## Finding the strain along [1-100] under uniaxial stress that gives V3Al3N8 (P-6) a chosen uniaxial stress

Let's find the strain along [1-100] under uniaxial stress at which the uniaxial stress of V3Al3N8 (P-6) hits -1.14 GPa, within 0.20 GPa. We use VASP 6.6.1 with PBEsol for each run. The settings we can run are -1.6, -0.8, +0.8 and +1.6 %, and those are the only ones available to us.

We begin at -1.6 %, which gives -1.59 GPa.
The value so far is too low. We know that more stretching needs more tensile stress, so the next setting should be on the side this points to. That is +0.8 %, and it gives 0.93 GPa.
A straight line through the last two runs reaches the target at about -1.17 %. The nearest setting we can use is -0.8 %, and it gives -0.83 GPa.
The settings -1.6 % and -0.8 % are next to each other, and the target of -1.14 GPa falls between their results. Neither is close enough. The better of the two is -0.8 %, giving -0.83 GPa. If we join the two results with a straight line, it reaches the target at about -1.13 %.